Among 10 crystals that contain hafnium, we look for one whose effective electron mass equals 0.603 mₑ to within 0.020 mₑ. The effective electron mass is calculated with LDA in VASP, one candidate after another. From earlier calculations we already know the minimum direct gap of each candidate, as listed in the following table.

| candidate | structure | minimum direct gap (eV) |
|---|---|---|
| Mg2ZrHfO6 | P4/mmm | 0.998 |
| HfSiGeSnO8 | P-1 | 2.323 |
| HfNF | half-Heusler | 4.167 |
| Hf2SiGeO8 | C2/m | 1.602 |
| KCaHfNbO6 | F-43m | 2.453 |
| Hf3GeSn4N8 | Pm | 1.624 |
| HfSi2SnO8 | Pmmm | 1.995 |
| BaSrHf2O6 | R3m | 3.596 |
| Hf3TiO8 | P-4m2 | 2.312 |
| Zr3HfO8 | C222 | 4.024 |

Among crystals that contain hafnium, a larger minimum direct gap has mostly gone together with a larger effective electron mass in earlier results. We use this trend to decide which candidate to try next.

The search opens with HfSiGeSnO8, whose calculated effective electron mass is 0.373 mₑ.

To raise the result, a candidate with a larger minimum direct gap is selected: BaSrHf2O6 (3.596 eV), giving 0.449 mₑ.

As the last result is too low, we pick HfNF, whose minimum direct gap of 4.167 eV is larger, and find 0.982 mₑ.

A straight line through the last two results puts the target at a minimum direct gap of about 3.761 eV. Of the crystals left, Zr3HfO8 comes nearest, with 4.024 eV, and it gives 0.594 mₑ.

With this result inside the tolerance, we have found the crystal we were looking for.